**Tuning the density of NiAgAsCl (R3m) by pressure**

We seek the pressure for which the density of NiAgAsCl (R3m) equals 7.012 g/cm³ within 0.070 g/cm³. The calculations are done with PBEsol using Quantum ESPRESSO. Calculations could be carried out at 0, 5, 10 and 20 GPa and at no other settings.

We begin at 10 GPa. The result is 7.400 g/cm³.

The value obtained so far is too high. Since pressure raises the density, the search moves to 5 GPa. This run gives 7.042 g/cm³. The tolerance is met, and the search stops after two runs.